Determination of the strain along [0001] under uniaxial stress required for a given mean nearest-neighbour distance of AuPbO2 (P6_3/mmc)

Calculations with PET-MAD-S 1.6, carried out in UPET, are used to find the strain along [0001] under uniaxial stress at which AuPbO2 (P6_3/mmc) has a mean nearest-neighbour distance of 2.093 Å, to within 0.001 Å. At settings other than -1.6, -0.8, 0, +0.8 and +1.6 %, no runs could be done.

The search begins at +1.6 %, where the result is 2.110 Å. It is known that stretching a crystal usually moves its atoms apart. With the current value too high, the search therefore moves to 0 %, where the result is 2.101 Å. A straight line through the last two runs reaches the target at about −1.42 %. The nearest available setting is −1.6 %, which gives 2.093 Å. With this value the tolerance is met, and the search is complete.

The runs described above are listed below in the order in which they were carried out.

| strain (%) | mean nearest-neighbour distance (Å) |
|---|---|
| 1.6 | 2.110 |
| 0 | 2.101 |
| −1.6 | 2.093 |